We look for a Young's modulus of 455.4 GPa, within 20.0 GPa, among 10 crystals that contain niobium. Each candidate is calculated separately. The method is PET-MAD-S 1.6, the program UPET.

The table shows the formation energy for each candidate. These values come from earlier calculations.

\begin{tabular}{lr}
\hline
candidate & formation energy (eV/atom) \\
\hline
TiTaNbN3 (Pmm2) & -1.54 \\
NbV8MoSi6 (I-42m) & -0.56 \\
TaNb5 (P2/m) & 0.00 \\
Hf2NbC2N (P3m1) & -1.24 \\
Nb4CN3 (Pmm2) & -1.18 \\
NbCu (Cmcm) & 0.07 \\
TaNbN2 (Pc) & -1.33 \\
NbVMoSi6 (P2) & -0.46 \\
Nb2BP (P6\_3/mmc) & -0.97 \\
TaNbRu2 (P4/mmm) & -0.32 \\
\hline
\end{tabular}

For crystals that contain niobium, earlier results link formation energy and Young's modulus. Where the formation energy is higher, the Young's modulus is mostly lower. This helps us pick candidates.

The search begins with NbV8MoSi6, which gives 281.2 GPa. This lies below the target. So we move to a lower formation energy. Nb4CN3 has −1.18 eV/atom and gives 452.1 GPa. This crystal meets the target of 455.4 GPa. The search ends after two runs.